**Al3Cu2Ru5 (P2/m): adjusting pressure to reach a chosen volume per atom**

The question here is which pressure gives Al3Cu2Ru5 (P2/m) a volume per atom of 12.18 Å³, within 0.05 Å³. We calculate the volume per atom with PBEsol, using VASP 6.6.1. We can only run the calculations at 0, 5, 10, 15 and 20 GPa.

At 0 GPa, our first run yields 12.89 Å³.

The current value is too high, and pressure lowers the volume per atom. The next setting is therefore 5 GPa. It returns 12.63 Å³.

From a linear estimate based on the last two runs, we expect the target near 13.7 GPa. We run at 15 GPa, the closest available setting, and obtain 12.17 Å³.

This meets the target of 12.18 Å³ within the tolerance, and the search finishes after three runs.